# A search among crystals that contain aluminium for a prescribed mean nearest-neighbour distance

Calculations with rev-vdW-DF2, performed in Quantum ESPRESSO 7.5 for one candidate at a time, are used to find which of 12 crystals that contain aluminium has a mean nearest-neighbour distance of 2.04 Å to within 0.03 Å.

Known values of the mean atomic mass are listed for each candidate in the table below.

```
candidate          mean atomic mass (u)
AlN (NiAs type)                    20.5
AlN (P-6m2)                        20.5
Al2PN (P-6m2)                      24.7
Al3InSe4 (Cm)                      64.0
AlSiPS (P3m1)                      29.5
AlCuSe2 (Amm2)                     62.1
NaAl2As2 (R-3m)                    45.4
AlBAs2 (Amm2)                      46.9
AlSb2PTe5 (P3m1)                  104.4
AlInSe2 (Cm)                       74.9
Al2CdSnO6 (P-3m1)                  38.1
Al3B5N8 (Amm2)                     15.4
```

In earlier results for crystals that contain aluminium, the crystals with a higher mean atomic mass mostly also have a larger mean nearest-neighbour distance. The search makes use of this.

AlCuSe2 is calculated first. Its mean nearest-neighbour distance is 2.50 Å. As the result exceeds the target, the next candidate should have a lower mean atomic mass. AlSiPS, at 29.5 u, is chosen and yields 2.31 Å. The value is above the target. A lower mean atomic mass is therefore sought, and Al3B5N8 (15.4 u) is calculated next, giving 1.52 Å. A straight line through the last two results puts the target at a mean atomic mass of about 24.7 u. Of the remaining candidates, Al2PN comes closest, at 24.7 u, and gives 2.12 Å. This is too high, so a crystal with a lower mean atomic mass is taken next. The choice is AlN (NiAs type), with a mean atomic mass of 20.5 u, and it gives 2.05 Å. The calculation for AlN (NiAs type) gives 2.05 Å, which meets the target. The search thus ends after five runs.